The goal is the thickness of a film with (100) faces at which TaW2Si6 (C2/m) has a density of states near the Fermi level of 0.51 states/eV per atom, to within 0.02 states/eV per atom. Runs use r2SCAN in the unnamed plane-wave code. Runs are restricted to 4, 7.9, 11.9 and 15.8 Å, and no other settings can be requested.

The search begins at 15.8 Å, with a result of 0.39 states/eV per atom.

Since the first run already sat at the end of the range and fell short of the target, only settings on one side are left. Next is 11.9 Å: 0.45 states/eV per atom.

Still short of the target, so we continue in the same direction to 7.9 Å and get 0.52 states/eV per atom.

With this result inside the tolerance, the search is complete.